The density of 15 crystals that contain zirconium is not yet known. One with 8.50 g/cm³, within 0.20 g/cm³, is wanted. They are calculated one at a time with MACE-MPA-0 in MACE 0.3.16.

Known beforehand is the mean atomic mass of every candidate:

```
candidate               mean atomic mass (u)
BaZrB2O6 (R-3)                         34.62
MgZrBi2 (R-3m)                        133.37
ZrTiGe2O6 (Fm-3m)                      38.03
ZrGe3O8 (I-42m)                        36.43
NaZr2BiO6 (R3)                         51.04
Zr2VN3 (Immm)                          45.90
ZrHf2NbPb4O12 (I4/mmm)                 78.09
Zr2TiSe6 (Immm)                        78.24
Zr3Hf2Pb5O15 (R3m)                     76.27
ZrSi (Cmcm)                            59.65
Zr2N (Pnnm)                            65.48
ZrHf2TiN4 (C2/m)                       69.01
ZrW5N6 (C2/m)                          91.21
ZrSnO3 (P4mm)                          51.59
ZrHfTiSiO8 (Pmm2)                      39.47
```

For crystals that contain zirconium, earlier results link mean atomic mass and density. A higher mean atomic mass usually comes with a higher density. The next candidate is chosen on this basis. The first candidate is ZrHf2NbPb4O12. Its density comes out at 9.03 g/cm³. This is above the target. A candidate with a lower mean atomic mass is needed, and Zr3Hf2Pb5O15 (76.27 u) is chosen. It gives 8.41 g/cm³. This is the crystal sought. The search took two runs.